At which biaxial strain in the (001) plane does the density of Al3In3Co2Au2 (Pm) come to 8.868 g/cm³, within 0.020 g/cm³? We answered this with MACE-MPA-0 calculations in MACE 0.3.16. Only -2.4, -1.2, 0, +1.2 and +2.4 % are available as settings for the runs.

The run at 0 % gives 8.712 g/cm³. The current result is too low. Because stretching a crystal usually lowers its density, the search moved to -1.2 %, which gave 8.801 g/cm³. A straight line through the last two runs points to about -2.1 %. The run at -2.4 %, the nearest setting, gives 8.872 g/cm³. This is within the tolerance, and the search ends.